For NaAlH2CO5 (Imma), the strain along [001] under uniaxial stress giving a mean nearest-neighbour distance of 1.3459 Å within 0.0004 Å is sought through PET-OMat-S calculations in UPET 0.3.1. The accessible settings are limited to -2, -1, 0, +1 and +2 %.

At 0 %, the initial calculation yields 1.3439 Å. Because stretching a crystal usually moves its atoms apart, a result that is too low points to +2 % as the next setting. This run gives 1.3481 Å. Next comes +1 %, the setting closest to the linear estimate of about +1.0 %. It gives 1.3460 Å. Agreement with the target of 1.3459 Å is within the tolerance, which concludes the search after three runs.